Target: a density of 9.6 g/cm³, within 0.1 g/cm³. The candidates are 8 crystals that contain nickel. Their density is calculated one by one with PET-OMat-S in UPET.

Known values of the mean atomic mass for the candidates are these.

```
candidate	structure	mean atomic mass (u)
Fe7Co5Ni2	Cmmm	57
LiNiO2	P4/mmm	24
FeNi	Pmmn	57
Fe3NiPt2	C2/m	103
Ni2CuAg	Heusler	72
Mn2FeNi12Pd	Pmmm	61
Li4NiHg2Sn	R3m	76
NiCu2Ag3Sn2	Amm2	93
```

Earlier results for crystals that contain nickel show a trend. Those with a higher mean atomic mass mostly have a higher density. This guides the choice. The rule applies only to crystals that contain nickel.

The first candidate is Li4NiHg2Sn. Its density comes out at 7.5 g/cm³.

The result is too low. Next comes Fe3NiPt2, with a higher mean atomic mass of 103 u. Its value is 12.9 g/cm³.

A straight line through the last two results puts the target at a mean atomic mass of about 86 u. Of the remaining candidates, NiCu2Ag3Sn2 comes nearest, at 93 u. It gives 9.3 g/cm³.

No crystal was found. By the guiding rule, the mean atomic mass should lie between 93 u and 103 u. None of the remaining candidates has a mean atomic mass in that window. The nearest value was 9.3 g/cm³, for NiCu2Ag3Sn2. The target was 9.6 g/cm³.